### Young's modulus of crystals that contain molybdenum: selection of a candidate

Among 14 crystals that contain molybdenum, one with a Young's modulus of 286 GPa within 20 GPa is sought. Each candidate is calculated separately using PET-OMat-S in UPET.

Earlier calculations provide the formation energy for all candidates, as listed below.

| candidate | formation energy (eV/atom) |
|---|---|
| Ta2NbWMo2C3N3 (Cm) | -0.4678 |
| Cr3Mo3Ge2 (R32) | -0.0725 |
| Ni3Ag4Mo (R3m) | 0.3072 |
| Hf5WMo2N8 (Pm) | -1.1981 |
| MoSnS4 (Cmmm) | -0.2684 |
| Zr2HfMoN4 (C2/m) | -1.4481 |
| AlGaMo6 (Pm-3) | -0.1756 |
| Cr3Ga2Mo3 (R32) | -0.0245 |
| NbCrMo2N4 (P2/m) | -0.5830 |
| TaWMo2CN3 (P3m1) | -0.4874 |
| Al5CuWMo (P4/mmm) | -0.1835 |
| Ti3MoSi3Ge (Pm) | -0.5678 |
| Ti3Ni2Mo (P4/mmm) | -0.3086 |
| RuMo3Si4 (P-6m2) | -0.3669 |

For crystals that contain molybdenum, earlier results indicate that the Young's modulus is mostly lower when the formation energy is higher. This rule guided the next choice.

Cr3Ga2Mo3 is calculated first. Its Young's modulus is 256 GPa. The value is below the target, and Cr3Mo3Ge2, with a lower formation energy of -0.0725 eV/atom, is tried next. It gives 275 GPa. This is the crystal being searched for, and the search ends after two runs.